## Pressure required for a target change in volume per atom in Na4TeO5 (P-1)

The aim is to find the pressure at which the change in volume per atom of Na4TeO5 (P-1) reaches -15.017 %, within 0.500 %. This is determined from PET-OMat-S+D3(BJ) calculations in UPET. The available settings are limited to 4, 8, 12 and 16 GPa.

The search begins at 8 GPa, which gives -9.286 %. Too high so far. To find out which way to go, a second run is made at 16 GPa, with the result -15.054 %. The value falls inside the tolerance, which ends the search.